Search among 14 films with (100) faces for an ionisation energy of 6.6 eV (tolerance 0.1 eV). Each candidate run separately, HSE06@PBE in GPAW. Before the runs, all structures had been relaxed with LDA. Band gap for each candidate, from earlier calculations:

| candidate | crystal structure | film | band gap (eV) |
|---|---|---|---|
| B3PN2(100) | Imm2 | 8.3 Å | 2.72 |
| SiO2(100) | P4_12_12 | 7.4 Å | 7.52 |
| Al3As2P(100) | I-4m2 | 5.9 Å | 0.96 |
| HfSnO4(100) | Cmmm | 10.1 Å | 2.91 |
| LiAgS(100) | Cmcm | 6.8 Å | 3.03 |
| HfO2(100) | P4_2/nmc | 7.1 Å | 5.49 |
| YBiTeO2(100) | I4mm | 7.8 Å | 1.95 |
| In3AsP2(100) | Imm2 | 6.3 Å | 1.06 |
| SnSiO4(100) | P-42_1m | 6.7 Å | 3.75 |
| AlGa3O6(100) | – | 12 Å, Al at the surface | 4.56 |
| Zn3SeS2(100) | Imm2 | 7.6 Å | 3.57 |
| AlGaO3(100) | C2/m | 5.8 Å | 5.07 |
| GaIn2P3(100) | Imm2 | 4.0 Å | 2.43 |
| PbClF(100) | P4/nmm | 8.0 Å | 4.80 |

For films with (100) faces, earlier results give a trend: where the band gap is larger, the ionisation energy is mostly higher. The choice of candidates follows this.

In3AsP2(100) first. Result 5.4 eV. This is too low, so the next candidate has a larger band gap: GaIn2P3(100), with 2.43 eV. It gives 5.8 eV. Linear estimate puts the band gap at about 5.17 eV, so AlGaO3(100) (5.07 eV) is next. It gives 8.1 eV. Linear estimate: band gap about 3.35 eV. Closest remaining candidate Zn3SeS2(100) (3.57 eV): 6.6 eV. That meets the target of 6.6 eV, so this crystal is the one looked for. Stopped after four runs.